### Determination of the strain along [001] under uniaxial stress at which Co2Ni2Si3Ge (Pm) attains a specified volume per atom

The volume per atom of Co2Ni2Si3Ge (Pm) is to be brought to 12.289 Å³, within 0.006 Å³, by adjusting the strain along [001] under uniaxial stress. Each run is a MACE-MPA-0 calculation in MACE. The settings open to calculation are restricted to -2, -1, 0, +1 and +2 %.

The search begins at 0 %, which gives 12.245 Å³.

The search has so far produced a value that is too low. Because stretching a crystal usually gives it more volume, it proceeds to +1 %, where the result is 12.272 Å³.

Linear estimation from the last two runs suggests +1.6 %. Taking the nearest available setting, +2 %, one obtains 12.301 Å³.

No available setting meets the target. Settings +1 % and +2 % are adjacent and bracket 12.289 Å³, yet both miss it by more than the tolerance. The nearer result, 12.301 Å³, comes from +2 %, and a straight line between the two results crosses the target at roughly +1.6 %.